The search covers 9 crystals of space group I-42m, with the goal of a band gap of 0.45 eV within 0.03 eV. One candidate at a time is calculated with LDA, run in SIESTA. The geometries of the crystals come from an earlier relaxation with PBEsol. The following table lists the candidates together with their known mean atomic mass.

| candidate | mean atomic mass (u) |
|---|---|
| Cu2HgSnSe4 | 95.3 |
| MnCu2SnSe4 | 77.1 |
| MgCu2SnSe4 | 73.2 |
| SrCaZr2O6 | 40.6 |
| ZrZnCu2Se4 | 74.9 |
| CdCu2SiTe4 | 97.2 |
| Zr3HfSe8 | 90.3 |
| Cu10Hg2Sb4S13 | 66.9 |
| GeSn3O8 | 46.4 |

In earlier results for crystals of space group I-42m, candidates with a higher mean atomic mass have mostly had a smaller band gap. This is used here to narrow the choice.

The first calculation, for Cu2HgSnSe4, yields a band gap of 0.00 eV. To raise the value toward the target, we move to a lower mean atomic mass with Zr3HfSe8, whose mean atomic mass is 90.3 u. Its result is 0.46 eV. Its result matches the target of 0.45 eV within the tolerance, so the search stops after two runs with this crystal.